Finding the pressure that gives WSi2 (I4/mmm) the wanted volume per atom

To find the pressure that brings the volume per atom of WSi2 (I4/mmm) to 12.531 Å³, within a tolerance of 0.050 Å³, a sequence of r2SCAN calculations was run with GPAW 26.7.0. Only the settings 0, 5, 10, 15 and 20 GPa are accessible to the calculations, which restricts the comparison to these points.

The opening run is made at 0 GPa and returns 13.480 Å³. The result so far was too high, and since pressure lowers the volume per atom, the next run used 10 GPa, which gave 12.951 Å³. A straight line through the last two runs reaches the target at about 17.9 GPa, and the nearest available setting, 20 GPa, gives 12.514 Å³. This value is within the tolerance of the target, so no further runs were needed, and the search was complete after three runs.